## Sifting through crystals with the cubic perovskite structure in pursuit of a given effective electron mass

The task is to find, among 15 crystals with the cubic perovskite structure, one with an effective electron mass of 0.24 mₑ, give or take 0.01 mₑ. Candidates are calculated one by one with PBE in CP2K 2026.2. Here are the candidates alongside their minimum direct gap, as found in earlier calculations.

| candidate | minimum direct gap (eV) |
|---|---|
| KTaO3 | 2.910 |
| HfPbO3 | 2.440 |
| LaAlO3 | 3.464 |
| CaTiO3 | 2.295 |
| TlPbI3 | 1.334 |
| YBO3 | 3.296 |
| KCaF3 | 6.307 |
| SrHfS3 | 1.275 |
| PbZrO3 | 2.377 |
| CsCaF3 | 6.932 |
| HfSnO3 | 1.751 |
| CaZrO3 | 3.622 |
| SrZrO3 | 3.604 |
| KMgF3 | 7.254 |
| BaZrO3 | 3.368 |

For crystals with the cubic perovskite structure, past results indicate that the minimum direct gap and the effective electron mass tend to rise together. A larger minimum direct gap therefore points to a larger effective electron mass, which informs the next choice.

The search opens with PbZrO3, and the result is 0.27 mₑ. The last result is too high. Going to a smaller minimum direct gap means HfSnO3, with 1.751 eV, and its result is 0.24 mₑ. With that result, the search has found its crystal, after two runs.